# Adjusting uniaxial strain along z to reach a specified shortest interatomic distance in C (diamond)

Which uniaxial strain along z gives C (diamond) a shortest interatomic distance of 1.531 Å, to within 0.001 Å? This is determined by calculations with PBEsol in the unnamed code. Only the settings -3, -2.5, -2, -1.5, -1, -0.5, 0, +0.5, +1, +1.5 and +2 % are available for runs.

A first calculation at -0.5 % yields 1.536 Å. Because stretching a crystal usually moves its atoms apart, a value that is too high calls for a move toward -2.5 %. That run gives 1.526 Å. A straight line through the last two runs reaches the target at about -1.50 %. The nearest available setting is -1.5 %, which gives 1.531 Å. This matches the target within tolerance. Three runs in total.

The table lists every run above in the order of execution.

```
strain (%)  shortest distance (Å)
-0.5                        1.536
-2.5                        1.526
-1.5                        1.531
```